Task: find the biaxial strain in the (0001) plane at which HfSiC2 (R3m) has an electronic permittivity of 11.570 (tolerance 0.020). Method: PBE, in VASP 6.6.1. The admissible settings are 0, +0.75, +1.5 and +2.25 %, and no others.

First run, at 0 %: 11.854. Since the first run already sat at an end of the range and came out too high, every remaining candidate lies on one side of it. Next: +0.75 %. Result: 11.702. A straight line through the last two runs reaches the target at about +1.40 %. The nearest available setting is +1.5 %, which gives 11.574. That meets the target of 11.570 within the tolerance, so no further run is needed.